To find the pressure at which InB7N8 (Cmm2) had a lattice parameter c of 4.5735 Å, within 0.0010 Å, a series of rev-vdW-DF2 calculations was run in VASP. The calculations were restricted to the settings 0, 2, 4 and 8 GPa, and no other values were accessible.

The first run, at 0 GPa, gave 4.5815 Å. The value so far was too high. Since pressure usually shortens the lattice parameters, the next run used 2 GPa, which gave 4.5737 Å. Since this fell within the tolerance, the search stopped after two runs.